I wanted to know at which share of Al replaced by Sc the lattice parameter a of LaYAl2O6 (I-42m) reaches 5.27 Å, within 0.02 Å. I answered this with calculations using PBEsol in Quantum ESPRESSO 7.5. I can only run the calculation at the following settings: 0, 25, 50, 75 and 100 %.

My first run was at 100 %, and the result is 5.59 Å. At the extreme setting used first, the result was too high. I therefore turned to the remaining side and ran 75 %, which gives 5.51 Å. That was the right direction, but not far enough. The next run, at 50 %, gives 5.43 Å. Not yet far enough, though in the right direction. At 25 % the result is 5.35 Å. Since the step went the right way but stopped short, I continued to 0 %, which gives 5.26 Å. I accepted this value, since it lies within the tolerance, and made no further runs.

For reference, I give every run in the table below, in the order of calculation.

| share replaced (%) | a (Å) |
|---|---|
| 100 | 5.59 |
| 75 | 5.51 |
| 50 | 5.43 |
| 25 | 5.35 |
| 0 | 5.26 |